At which pressure does the band gap of SrZrO3 (P4mm) come to 3.38 eV? The tolerance is 0.01 eV. To answer this, I ran PBE calculations in VASP 6.6.1. Results can be computed for 0, 3, 6 and 9 GPa, but not for any other setting.

A first run is made at 0 GPa. It gives 3.35 eV.

The first result, taken at the outermost setting, was under the target. The search can only move one way from there, so 3 GPa followed, giving 3.38 eV. This is within the tolerance. The search is complete.